Substitution energy as the selection criterion among selenium-doped crystals

Among 9 selenium-doped crystals, one with a substitution energy of 4.826 eV, within 0.200 eV, was sought. Candidates were calculated one after another with HSE06 in the unnamed plane-wave code.

The table below records the distance to the site's neighbours of each candidate, taken from earlier calculations.

```
candidate  crystal structure                      defect  mean distance to neighbours (Å)
Ti2N                I4_1/amd  Se-doped, cell of 30 atoms                           2.3165
Zn2BiSbO6                R-3  Se-doped, cell of 30 atoms                           2.6093
ZrTe                 WC type  Se-doped, cell of 36 atoms                           2.8247
SiO2                P4_12_12  Se-doped, cell of 24 atoms                           1.8087
ZnO                 wurtzite  Se-doped, cell of 36 atoms                           2.2376
MgMoO4                  C2/m  Se-doped, cell of 48 atoms                           2.2882
CuCSN                    R3m  Se-doped, cell of 32 atoms                           1.8145
In2S3                   R-3c  Se-doped, cell of 40 atoms                           2.7112
ScVO4               I4_1/amd  Se-doped, cell of 36 atoms                           2.1833
```

For selenium-doped crystals, earlier results indicated that the substitution energy was mostly lower when the distance to the site's neighbours was larger. Candidates were picked on that basis.

The search began with Se-doped ZrTe, which gave -0.660 eV. Since the value fell short of the target, Se-doped ScVO4 was chosen for its smaller distance to the site's neighbours of 2.1833 Å. Its result was 4.875 eV. With this result inside the tolerance, the crystal was identified and no further candidates were examined. The search used two runs.